Among 11 crystals that contain aluminium, one with a band gap of 2.2 eV, within 0.2 eV, was sought. Candidates were calculated one after another with PBE0 in VASP. All structures were taken from prior relaxations with PBE. The table below gives the known mean atomic mass of every candidate.

```
candidate      structure  mean atomic mass (u)
ScAlCu2O4          P-3m1                    33
ScAlB2N4              Pm                    19
AlGaSbP               Pm                    62
Al5GaN6               R3                    24
AlN             wurtzite                    20
ScAlGa4In2O12         P1                    39
AlGaB2N4              Pm                    22
Al3In2Sb4As         Imm2                    87
Al4C3               R-3m                    21
Y3Sc2Al6InN12       P31m                    33
AlGaInN3              Cc                    42
```

Earlier data on crystals that contain aluminium linked a higher mean atomic mass with a smaller band gap in most cases. This relation, limited to crystals that contain aluminium, directed the search. The first candidate was ScAlGa4In2O12, with a calculated band gap of 4.1 eV. Above target, so the search moved to a higher mean atomic mass: AlGaSbP (62 u) gave 1.6 eV. The result lay below the target. The next candidate, AlGaInN3, had a lower mean atomic mass (42 u) and gave 3.4 eV. Across three runs, the closest result was 1.6 eV, obtained for AlGaSbP. The search rule and these results indicated that the wanted crystal should have a mean atomic mass between 42 u and 62 u. None of the untried candidates fell between these values, so the search ended without a match.